I looked among 12 crystals that contain fluorine for an elastic constant C44 of 4 GPa, within 1 GPa. The elastic constant C44 was calculated for one candidate after another, with AM05 in SIESTA.

Earlier calculations give the volume per atom of all candidates, as listed below.

```json
[
  {"candidate": "LiBiF6", "structure": "R-3", "volume per atom (Å³)": 13.101},
  {"candidate": "BaClF", "structure": "P4/nmm", "volume per atom (Å³)": 23.438},
  {"candidate": "Cs2CrF6", "structure": "Fm-3m", "volume per atom (Å³)": 19.920},
  {"candidate": "ZrSF2", "structure": "P4/mmm", "volume per atom (Å³)": 21.241},
  {"candidate": "Cs2PtF6", "structure": "Fm-3m", "volume per atom (Å³)": 20.556},
  {"candidate": "TiSF2", "structure": "P4/mmm", "volume per atom (Å³)": 17.560},
  {"candidate": "Cd2NF", "structure": "R-3m", "volume per atom (Å³)": 14.435},
  {"candidate": "CaClF", "structure": "P4/nmm", "volume per atom (Å³)": 17.108},
  {"candidate": "HfSF2", "structure": "P4/mmm", "volume per atom (Å³)": 20.484},
  {"candidate": "CsPbIF2", "structure": "P4/mmm", "volume per atom (Å³)": 32.526},
  {"candidate": "PbClF", "structure": "P4/nmm", "volume per atom (Å³)": 20.383},
  {"candidate": "SnClF", "structure": "P4/nmm", "volume per atom (Å³)": 19.463}
]
```

For crystals that contain fluorine, earlier results indicate that a larger volume per atom mostly goes with a smaller value of elastic constant C44, and I chose the candidates with this in mind. The first candidate is LiBiF6, and its elastic constant C44 comes out as 24 GPa. That is too high, so I turned next to a crystal with a larger volume per atom: ZrSF2, whose volume per atom is 21.241 Å³. It gives 21 GPa. Too high, so I looked for a larger volume per atom and took CsPbIF2 (32.526 Å³). The result is 4 GPa. This crystal is the one I was looking for.